## A target volume per atom among crystals that contain zirconium

The target is a volume per atom of 11.830 Å³, with a tolerance of 0.400 Å³, among 13 crystals that contain zirconium. Each candidate is calculated in turn with PBE in SIESTA.

The following table lists the known mean atomic mass of each candidate.

```
candidate                  mean atomic mass (u)
Zr2Hf2CN3 (C2/m)                           74.2
Zr4In5Co2 (P2/m)                           96.1
ZrAlC2 (R-3m)                              35.6
ZrHf3O8 (P2/m)                             62.9
PbZrO3 (cubic perovskite)                  69.3
ZrHf (CsCl type)                          134.9
Zr3CN (R-3)                                59.9
Sr2ZrHfO6 (P4/mmm)                         54.1
Zr3O (R32)                                 72.4
Ba3Zr2Te3S4 (I4mm)                         92.1
Zr6CO (P312)                               71.9
ZrHfCo4Si4 (C2/m)                          61.8
K2ZrAl2O6 (R-3m)                           29.0
```

Among crystals that contain zirconium, a higher mean atomic mass has mostly gone with a larger volume per atom in earlier results, and the search uses this as a guide. Starting with Zr4In5Co2, the calculation gives 20.677 Å³. With the result too high, Sr2ZrHfO6 follows, having a lower mean atomic mass of 54.1 u. It gives 14.402 Å³. Drawing a straight line through the last two points, the target lies near a mean atomic mass of 36.9 u. The closest candidate left is ZrAlC2, at 35.6 u, with a result of 11.634 Å³. The search ends here, since this crystal meets the target of 11.830 Å³.